Dependence of the density of FeHSe2 (Pnnm) on biaxial strain in the (001) plane

For FeHSe2 (Pnnm), the biaxial strain in the (001) plane is sought that gives a density of 6.40 g/cm³, with a tolerance of 0.02 g/cm³. All runs use PET-OMat-S in UPET. No setting other than -2, -1, 0, +1 and +2 % can be used in the runs.

An initial run at 0 % returns 6.33 g/cm³. At this stage the result is too low, and stretching a crystal usually lowers its density. Setting -2 % is therefore run next. It gives 6.50 g/cm³. On a linear estimate the target lies at about -0.8 %. Of the settings available, -1 % is nearest. It gives 6.41 g/cm³. This is within the tolerance, and the search ends.

For reference, the complete set of runs is given below in the order of execution.

```
strain (%)  density (g/cm³)
0                      6.33
-2                     6.50
-1                     6.41
```